Selection of a crystal with a given melting point from crystals of two elements

For 10 crystals of two elements, the melting point is computed one by one with r2SCAN using VASP, until a value of 1810 K within 40 K is found. Melting points come from a machine-learned potential, with a correction to r2SCAN. Values of the shear modulus are available for all candidates from earlier calculations. They are set out in the following table.

```json
[
  {"candidate": "AlSb (zinc blende)", "shear modulus (GPa)": 32.3},
  {"candidate": "CsBr (CsCl type)", "shear modulus (GPa)": 9.5},
  {"candidate": "NbSi2 (I4/mmm)", "shear modulus (GPa)": 141.5},
  {"candidate": "HgTe (zinc blende)", "shear modulus (GPa)": 13.8},
  {"candidate": "HfIr3 (Cu3Au type)", "shear modulus (GPa)": 169.6},
  {"candidate": "MoB2 (P6_3/mmc)", "shear modulus (GPa)": 234.0},
  {"candidate": "HgSe (wurtzite)", "shear modulus (GPa)": 13.3},
  {"candidate": "CdS (wurtzite)", "shear modulus (GPa)": 17.0},
  {"candidate": "CdTe (zinc blende)", "shear modulus (GPa)": 14.0},
  {"candidate": "MgTe (zinc blende)", "shear modulus (GPa)": 13.7}
]
```

The choice is guided by earlier results for crystals of two elements, in which the melting point is mostly higher where the shear modulus is higher.

A first calculation is made for HgSe, giving 882 K.

Too low a value calls for a higher shear modulus, and NbSi2, with 141.5 GPa, is calculated next, yielding 1795 K.

This crystal is accordingly taken as the one that was looked for, and no further crystals are examined.